# Screening crystals of space group Cm for a target value of the Debye temperature

Among 15 crystals of space group Cm, one is sought whose Debye temperature equals 268.6 K within 20.0 K. The candidates are calculated one after the other with PET-MAD-S 1.6 in UPET. Earlier calculations provide the volume per atom for every candidate, as shown below.

| candidate | volume per atom (Å³) |
|---|---|
| Zn3CdTeSeS2 | 23.93 |
| BaSrMg2 | 39.47 |
| Ag3TeC3S2N3 | 24.97 |
| AlGa5As3P3 | 21.53 |
| Ti2RuWO8 | 12.13 |
| TaNb2W3C5 | 11.38 |
| Al3InSb2P2 | 25.97 |
| TaNbAsN | 13.97 |
| Si4Ge5Sn2C | 21.35 |
| W2MoSi3Ge3 | 14.16 |
| Hf4TaNb2C7 | 11.83 |
| TaW3C2N2 | 10.51 |
| Sn4Se3S5 | 24.86 |
| Al5Sb2As3 | 25.42 |
| Si3PbC4 | 12.21 |

Among crystals of space group Cm, the Debye temperature has in earlier results mostly fallen as the volume per atom rises, and the search is guided accordingly. Starting with Ag3TeC3S2N3, the calculated Debye temperature is 134.9 K. Since the value is too low, a candidate with a smaller volume per atom is chosen, namely Si4Ge5Sn2C (21.35 Å³). The calculation gives 363.3 K. The last two results, joined by a straight line, point to a volume per atom of about 22.85 Å³. The nearest candidate left is Zn3CdTeSeS2 (23.93 Å³), which gives 252.5 K. The result matches the target of 268.6 K within the tolerance, so this crystal is the one looked for, found after three runs.